# Finding the biaxial strain in the (10-10) plane that gives Sc2AlGaO6 (P-6m2) a chosen band gap

We want to find the biaxial strain in the (10-10) plane at which the band gap of Sc2AlGaO6 (P-6m2) comes to 3.232 eV, to within 0.010 eV, and use PBEsol calculations in VASP for this purpose. The calculations can only be run at the following settings: -1.5, -0.75, 0, +0.75 and +1.5 %.

A first calculation at 0 % yields 3.165 eV. This value lies below the target. One run alone does not tell us in which direction to go, so we try +0.75 % next and obtain 3.093 eV. A straight line through the last two runs reaches the target at about −0.70 %. The nearest setting available is −0.75 %, which gives 3.233 eV. This is within the tolerance of the target, so the search ends here.